Task: set the share of Zr replaced by Ti so that the lattice parameter c of Zr (P6/mmm) is 3.074 Å, within 0.001 Å. Method: LDA. Program: VASP. The available settings are 0, 2.78, 5.56 and 11.11 %. No other setting can be run.

Start at 5.56 %. The run gives 3.071 Å.

The value is too low. One run does not show the direction. A second run at 0 % gives 3.088 Å.

The results at 0 % and 5.56 % bracket the target. So 2.78 % is next. Result: 3.074 Å.

The target 3.074 Å is met within the tolerance. The search ends here.